Using PBEsol in VASP 6.6.1, runs at several settings of thickness of a film with (11-20) faces are made until the ionisation energy of Ga2AsP (R3m) lies within 0.004 eV of 5.096 eV. Only the following settings are available: 5.9, 7.8, 9.8 and 11.8 Å.

To begin, 11.8 Å is tried, giving 5.088 eV. Result of the first run: too low, at an extreme setting. That leaves the settings on one side only. Next: 9.8 Å, which gives 5.097 eV. At 9.8 Å the result is 5.097 eV, which meets the target of 5.096 eV. That took two runs in all.